## Volume per atom of W3MoO12 (Amm2) as a function of strain along [100] under uniaxial stress

At which strain along [100] under uniaxial stress does the volume per atom of W3MoO12 (Amm2) reach 13.90 Å³, within 0.01 Å³? Calculations with PBEsol in VASP answer this. Values are available at -3, -2, -1 and 0 %. Other settings have no entries.

At -2 %, the first run gives 13.86 Å³. The value so far is too low. Since stretching a crystal usually gives it more volume, the next run uses -1 %. It gives 13.90 Å³. This matches the target of 13.90 Å³ within the tolerance. The search stops after two runs.